**Matching the volume per atom of InAg2IN2 (I-4m2) to a target through the biaxial strain in the (001) plane**

At which biaxial strain in the (001) plane does the volume per atom of InAg2IN2 (I-4m2) reach 17.854 Å³, within 0.020 Å³? Calculations with vdW-DF-C09 in SIESTA 5.4.2 answer this. Runs are available only at 0, +0.5, +1 and +1.5 %.

A first calculation at 0 % yields 17.601 Å³. Because stretching a crystal usually gives it more volume, a result that is too low points to +0.5 %. That run gives 17.695 Å³.

A straight line through the last two runs reaches the target near +1.35 %. The nearest available setting, +1.5 %, gives 17.889 Å³. With the target between the values at +0.5 % and +1.5 %, a run at +1 % follows, giving 17.790 Å³. No setting meets the target. +1 % and +1.5 % are neighbouring settings whose results bracket 17.854 Å³, but neither is within tolerance. The closest is +1.5 %, with 17.889 Å³, and a straight line between the two reaches the target at about +1.32 %.